Finding a chosen electron affinity in one of the films with (11-20) faces that contain nitrogen

Candidates: 11 films with (11-20) faces that contain nitrogen. Wanted: an electron affinity of 3.121 eV, tolerance 0.090 eV. The electron affinity is computed candidate by candidate with HSE06@PBE in GPAW 26.7.0. The input structures had been relaxed with PBE first.

The band gap of each candidate is known from earlier calculations. The table below lists them.

```
candidate         crystal structure                     film  band gap (eV)
Al2InN3(11-20)                 P3m1                    4.9 Å            1.8
GaBPN(11-20)                    R3m                    8.0 Å            1.7
Al2GaInN4(11-20)               P3m1                    4.9 Å            2.1
CaCN2(11-20)                   R-3m                    9.3 Å            3.8
Al5In2N7(11-20)                   –  11 Å, In at the surface            2.2
BN(11-20)                  wurtzite                    7.7 Å            5.5
InAlN2(11-20)                   R3m                    5.0 Å            1.4
MgSiN2(11-20)                   R3m                    9.3 Å            2.8
Li4IN(11-20)                   R-3m                    5.8 Å            2.7
Al5B5P2N8(11-20)                  –    7 Å, P at the surface            2.8
AlBPN(11-20)                   P3m1                    9.5 Å            2.4
```

Among films with (11-20) faces that contain nitrogen, a larger band gap mostly goes with a smaller electron affinity. This is known from earlier results. The search uses it to pick candidates.

The first candidate is BN(11-20). Its electron affinity comes out as 2.081 eV. The result is below the target. CaCN2(11-20) has a smaller band gap (3.8 eV) and is tried next. It gives 1.304 eV. The rule of thumb fails for CaCN2(11-20). Other factors besides the band gap matter. The search continues. Being below the target, this result leads us to Al2InN3(11-20), which has a smaller band gap of 1.8 eV. The calculation returns 4.070 eV. Linear estimate from the last two results: band gap of about 2.5 eV. Nearest remaining candidate: AlBPN(11-20), 2.4 eV. Result: 3.121 eV. The target was 3.121 eV. This crystal meets it. No further candidates are needed.